This search finds the strain along [110] under uniaxial stress that gives Fe3NiN (Pm-3m) a volume per atom of 10.407 Å³, within 0.005 Å³. Each run is a PBEsol calculation in GPAW 26.7.0. No setting other than -1.5, -0.75, 0, +0.75 and +1.5 % can be run.

A first calculation at 0 % returns 10.380 Å³. The current value is too low, and stretching a crystal usually gives it more volume. This points to +0.75 % as the next setting. It gives 10.407 Å³. The value falls within the tolerance, and no further runs are needed.